## Crystals that contain tantalum: looking for a suitable maximum atomic spin moment

Among 10 crystals that contain tantalum, the aim was to find one whose maximum atomic spin moment is 0.9 μB, give or take 0.1 μB. Each candidate was calculated in turn with PBEsol, using GPAW 26.7.0.

The table below gives the density of states near the Fermi level for each candidate, taken from earlier calculations.

```
candidate     structure  DOS within 0.2 eV of the Fermi level (states/eV per atom)
Ta4Cr2N3           C2/m                                                        0.6
TaFeSn2O6         Fm-3m                                                        0.1
TaCrSe4            Cmmm                                                        0.4
Ba2TaVO6         P4/mmm                                                        0.3
Ta2Co      antifluorite                                                        1.2
TaCrS4             Cmmm                                                        0.4
Ca2TaFeO6        P4/mmm                                                        0.3
TaFeSn2O6        P4/mmm                                                        0.3
Ta2CrN3           P-62m                                                        0.3
Ti3TaN4            Pmm2                                                        0.6
```

I chose candidates with one trend in mind: in earlier results for crystals that contain tantalum, those with a higher density of states near the Fermi level tend to have a smaller maximum atomic spin moment. The search began with TaFeSn2O6 (P4/mmm), giving 2.8 μB. With the result too high, I turned to Ta4Cr2N3, which has a higher density of states near the Fermi level (0.6 states/eV per atom), and obtained 0.9 μB. This crystal fits the target, so no further candidates needed checking.